The aim was to find the isotropic strain at which the shortest interatomic distance of GaN (P-6m2) came to 2.048 Å, within 0.010 Å. The runs used PBEsol in the unnamed code. Only a fixed set of settings was available for the simulations: -5.24, -1.12, 0, +1.48 and +5.45 %.

The first run, at 0 %, gave 2.155 Å.

The value so far was too high. Since stretching the lattice lengthens the bonds, the next run used -5.24 %, which gave 2.042 Å.

The value was within the tolerance of the target, which ended the search after two runs.